Screening crystals that contain gold for a target minimum optical phonon frequency

The task is to identify, among 10 crystals that contain gold, a crystal whose minimum optical phonon frequency equals 49 cm⁻¹ within 2 cm⁻¹. Calculations are performed with PET-OMat-S in UPET 0.3.1 for one candidate at a time.

Earlier calculations provide the bulk modulus for every candidate, and these values are collected in the table below.

| candidate | bulk modulus (GPa) |
|---|---|
| Ag3Au2PdSn2 (Pm) | 88.82 |
| CoAuSn8 (C222) | 50.64 |
| Al5In3Au4 (P-42m) | 81.08 |
| In2Au2SbAs2P (Pmm2) | 48.80 |
| InAuP2 (P-4m2) | 61.98 |
| InNi3AuBi (P3m1) | 115.73 |
| ScAuO2 (R-3m) | 127.04 |
| Zn2CuAuGe2 (R3m) | 85.13 |
| ZrMnInAu (P4mm) | 96.86 |
| Ni3Au2Sn2 (C2/m) | 102.08 |

For crystals that contain gold, earlier results indicate that a higher bulk modulus mostly comes with a higher minimum optical phonon frequency, so the next candidate is picked accordingly.

The calculation for Ag3Au2PdSn2, the first candidate, yields 37 cm⁻¹. This is too low, so the next candidate should have a higher bulk modulus. We choose Ni3Au2Sn2, whose bulk modulus is 102.08 GPa, and obtain 50 cm⁻¹. With this value inside the tolerance, the crystal sought has been found, and the search ends after two runs.